Calculations in GPAW with PBE give the bulk modulus of one candidate at a time. The search covers 11 crystals with the Heusler structure. The target is 208 GPa, within 8 GPa.

The mean nearest-neighbour distance of every candidate is known from earlier calculations. Here they are.

```json
[
  {"candidate": "Ni2AgSn", "mean nearest-neighbour distance (Å)": 2.678},
  {"candidate": "NbAlW2", "mean nearest-neighbour distance (Å)": 2.763},
  {"candidate": "AlFe2W", "mean nearest-neighbour distance (Å)": 2.539},
  {"candidate": "ZrCu2Hg", "mean nearest-neighbour distance (Å)": 2.777},
  {"candidate": "TaAlRu2", "mean nearest-neighbour distance (Å)": 2.678},
  {"candidate": "Ta2CoMo", "mean nearest-neighbour distance (Å)": 2.734},
  {"candidate": "Li2ZnAl", "mean nearest-neighbour distance (Å)": 2.699},
  {"candidate": "Li2LaIn", "mean nearest-neighbour distance (Å)": 3.087},
  {"candidate": "ScZn2Au", "mean nearest-neighbour distance (Å)": 2.782},
  {"candidate": "AlRu2Mo", "mean nearest-neighbour distance (Å)": 2.648},
  {"candidate": "CsRbAu2", "mean nearest-neighbour distance (Å)": 3.721}
]
```

Earlier results for crystals with the Heusler structure show a trend. Those with a larger mean nearest-neighbour distance mostly have a lower bulk modulus. This guides the choice.

The first candidate is Ta2CoMo. Its bulk modulus comes out at 217 GPa. The value is above the target. Next is NbAlW2, with a larger mean nearest-neighbour distance of 2.763 Å. It gives 212 GPa. This is within the tolerance. It is the crystal we were looking for.